To find out at which pressure the density of CdO (rock salt) equals 8.48 g/cm³ to within 0.02 g/cm³, a series of PBEsol calculations was run in the unnamed code. Only the settings 0, 2, 4, 6 and 8 GPa were available for the runs.

A first run was made at 0 GPa and gave 8.27 g/cm³.
It is known that pressure raises the density. As the current value was too low, this pointed towards 4 GPa, and that run returned 8.48 g/cm³.
That is within the tolerance, so this run concluded the search.